This work finds, by HSEsol calculations with VASP, the thickness of a hydrogen-capped film with (111) faces for which the minimum direct gap of Si (diamond) equals 2.284 eV to within 0.010 eV. Before the present calculations, each structure was relaxed with PBE. Runs are available at 9.5, 12.6, 15.8 and 18.9 Å and at no intermediate values.

Starting from 12.6 Å, the result is 2.378 eV.

This is too high, and one run does not indicate the direction, so a second run at 18.9 Å follows. It gives 2.278 eV. This lies within the tolerance of the target, so the search ends after two runs.